This section determines the thickness of a film with (110) faces at which TiC (rock salt) has a mean nearest-neighbour distance of 2.113 Å, within 0.003 Å, using PET-OMat-S in UPET. Calculations can only be run at 6.1, 10.7, 15.3 and 19.9 Å.

At 15.3 Å, the first run gives 2.120 Å.

With the value above the target and only one run so far, a second run at 10.7 Å is needed. It yields 2.112 Å. Since the result falls within the tolerance of the target, the search ends.